# Crystals that contain lithium and their band gaps: finding the one we needed

We had 14 crystals that contain lithium and wanted one with a band gap of 6.313 eV, give or take 0.200 eV. Each candidate took its own PBE+D3 calculation in CP2K, one after the other. Earlier calculations had already given us the formation energy of all the candidates. They are listed here.

```
candidate           formation energy (eV/atom)
Li2GaInO4 (P-3m1)                       -1.729
LiGaSeS (Cm)                            -0.960
LiGa2AgTe4 (I-4)                        -0.462
Li2ZnCl4 (spinel)                       -1.680
LiCl (rock salt)                        -2.001
LiBiO3 (R-3)                            -1.204
Na3Li5Se4 (P-43m)                       -1.162
BaLiB3S6 (Cc)                           -1.027
LiBrO3 (R3m)                            -0.519
Li2HgSiTe4 (I-42m)                      -0.445
SrLiIn3P4 (P-43m)                       -0.502
LiHN2O6 (R32)                            0.913
LiAgH2 (R-3m)                           -0.110
LiGaH4O4 (P2/m)                         -1.388
```

For crystals that contain lithium, earlier results suggested that when the formation energy was higher, the band gap was mostly smaller. That steered the choice. We started with LiGaH4O4, which gave 3.154 eV. To bring the value up, the next pick had a lower formation energy. It was Li2GaInO4, whose formation energy was -1.729 eV/atom, and the result was 2.036 eV. The result for Li2GaInO4 moved away from the target, against the rule of thumb, so formation energy was not all that mattered. We went on with the search. Since the result was below the target, we moved to a lower formation energy and took LiCl (-2.001 eV/atom), which gave 6.423 eV. This was the crystal we wanted, so we stopped there.